The aim is to find the biaxial strain in its plane that brings the mean nearest-neighbour distance of GeBiSbTe4 (single layer) to 2.939 Å, to within 0.001 Å. Calculations use HSE06 in VASP 6.6.1. Any run has to use one of 0, +1.2, +2.4 and +3.6 %.

A first run at 0 % returns 2.929 Å. Next comes +2.4 %, chosen because stretching a crystal usually moves its atoms apart and the value so far is too low. This run gives 2.945 Å. A straight line through the last two runs reaches the target at about +1.5 %. The nearest available setting is +1.2 %, which gives 2.939 Å. The target of 2.939 Å is thus met within the tolerance after three runs.

For reference, all runs appear in the following table in order of execution.

```json
[
  {"strain (%)": 0, "mean nearest-neighbour distance (Å)": 2.929},
  {"strain (%)": 2.4, "mean nearest-neighbour distance (Å)": 2.945},
  {"strain (%)": 1.2, "mean nearest-neighbour distance (Å)": 2.939}
]
```